For ScGe2SbSe5 (single layer), the biaxial strain in its plane was varied to bring the film height to 12.95 Å, within 0.04 Å. Each run was a PBEsol calculation in VASP. The only settings at which runs could be carried out were -3, -1.5, 0, +1.5 and +3 %.

I started at +3 %, which gave 12.60 Å. The value from the first run was too low, and that run had been made at one end of the range of settings. This left only settings on one side, and of these 0 % was run next, giving 12.97 Å. As this was close enough to 12.95 Å, the search was finished. Interpolating between the runs, exactly 12.95 Å would have been reached at about +0.16 %.